The question is which of 13 crystals of four elements has an elastic constant C44 of 109.0 GPa, within 4.0 GPa. Candidates were calculated one after another with r2SCAN using VASP 6.6.1.

Values of the formation energy, obtained in earlier calculations, are available for all candidates and are listed below.

| candidate | structure | formation energy (eV/atom) |
|---|---|---|
| In2CdSnAs4 | I-42m | -0.2980 |
| KMgBiH6 | P3m1 | 0.0923 |
| AlCd2AgTe4 | I-42m | -0.5008 |
| AlGaInAs3 | P3m1 | -0.4655 |
| LaNbSi2O8 | I-4m2 | -3.0690 |
| MgHg3Se2S2 | R3m | -0.5436 |
| AlGaIn2As4 | P-4m2 | -0.4487 |
| Sc2CuAgO4 | P-6m2 | -2.5763 |
| InBAsN | P3m1 | -0.1679 |
| KLaTi2O6 | P4/mmm | -3.3997 |
| Ba2GaOsO6 | Fm-3m | -2.2645 |
| Ba2NiWO6 | Fm-3m | -2.6506 |
| Ba2AlOsS6 | Fm-3m | -1.1477 |

Earlier results for crystals of four elements show that those with a higher formation energy mostly have a lower elastic constant C44. This relation was used to guide the choice of candidates.

The search was begun with KMgBiH6, for which 6.6 GPa was obtained.

This result is too low, so a candidate with a lower formation energy was taken next: KLaTi2O6, with a formation energy of -3.3997 eV/atom. It gave 106.3 GPa.

The search ended with KLaTi2O6, whose value of 106.3 GPa meets the target of 109.0 GPa.